### Al6PN5 (P3m1): choosing the biaxial strain in the (0001) plane to obtain a given volume per atom

For Al6PN5 (P3m1), the aim is a volume per atom of 12.044 Å³, within 0.030 Å³, and the quantity to be varied is the biaxial strain in the (0001) plane. The calculations were carried out at the PBEsol level in the unnamed code. Calculations are, however, available only at -2, -1, 0, +1 and +2 %, so the answer must be drawn from these settings alone.

The first run, at 0 %, gives 11.748 Å³. Because stretching a crystal usually gives it more volume, a value that is too low indicates which side of the range to explore. The next run, at +2 %, yields 12.047 Å³. The result lies within the tolerance, so no further runs are needed. By interpolation, the setting that gives precisely 12.044 Å³ is about +1.98 %.